At which pressure does the lattice parameter c of W2Mo2Se5S3 (P3m1) reach 23.6664 Å, within 0.0700 Å? PBE+D3(BJ) calculations in VASP answer this. Runs are possible at 0, 2, 4, 6 and 8 GPa, and at no other setting.

At 0 GPa, the first calculation yields 25.0093 Å. We know that pressure usually shortens the lattice parameters. With the current value too high, this points to 2 GPa, which yields 24.4835 Å. Through the last two results, a straight line hits the target near 5.1 GPa. At 6 GPa, the nearest setting we can use, we get 23.8585 Å. The last two runs, joined by a straight line, reach the target near 7.2 GPa. The run at 8 GPa, the nearest setting, returns 23.6415 Å. The result meets the target 23.6664 Å within the tolerance, and we stop here after four runs.

All runs from the steps above appear below, in the order of calculation.

```
pressure (GPa)    c (Å)
0               25.0093
2               24.4835
6               23.8585
8               23.6415
```